The aim is to find the strain along [110] under uniaxial stress at which W7Mo (P-4m2) has a transverse strain of 0.45 %, to within 0.10 %. Each trial setting is calculated with PBEsol using VASP 6.6.1. Runs are available at -3, -1.5, +1.5 and +3 % and at no other settings.

We begin at +1.5 % and obtain -0.50 %. The value obtained so far is too low. Since a crystal that is stretched in one direction usually shrinks across it, the next run uses -3 %, which gives 1.05 %.

At -1.5 %, the available setting closest to the linear estimate of -1.3 % from the last two runs, the result is 0.52 %. The result is close enough to the target of 0.45 %, and no further runs are needed.